We sought the share of Ga replaced by In at which Al2Ga3Sb5 (Cm) had a lattice parameter b of 4.47 Å, within 0.01 Å, and answered the question with PET-OMAD-S in UPET. Calculations could be performed at 0, 16.7, 50, 83.3 and 100 %, and at these settings alone.

Starting at 50 %, the calculation gave 4.41 Å. As the result lay below the target and the direction was not yet known, a second run was made at 100 %. This gave 4.50 Å. A linear estimate from the last two runs placed the target near 83 %. The run was made at the nearest available setting, 83.3 %, and gave 4.47 Å. This lay within the tolerance of the target, and the search ended there after three runs.